Candidates from a set of 10 crystals that contain oxygen are calculated in turn, with PBE+D3 in CP2K 2026.2, until one has a band gap within 0.1 eV of 4.4 eV. The geometries come from an earlier relaxation with PBEsol.

Known values of mean atomic mass for the candidates are listed below.

| candidate | mean atomic mass (u) |
|---|---|
| BaGe3SnO9 (P-6c2) | 44.14 |
| Ca2Cd2SO3 (P4/mmm) | 48.13 |
| ZnAlAuO4 (R3m) | 50.48 |
| SnTeO4 (Cmmm) | 51.72 |
| Al2InCu3O6 (C2/m) | 37.95 |
| ZnGaAuO4 (R3m) | 56.58 |
| Si3GeO8 (R3m) | 23.74 |
| Sr2Ga2HgO6 (R-3m) | 55.57 |
| GeO2 (P3_221) | 34.88 |
| ZnInAuO4 (R3m) | 63.02 |

Earlier results for crystals that contain oxygen show that those with a higher mean atomic mass mostly have a smaller band gap. This guides the choice.

The calculation for Sr2Ga2HgO6, the first candidate, yields 0.7 eV. Since the value is too low, the search moves to a lower mean atomic mass. Si3GeO8, with 23.74 u, gives 4.4 eV. The search is complete. This crystal is the one that was looked for.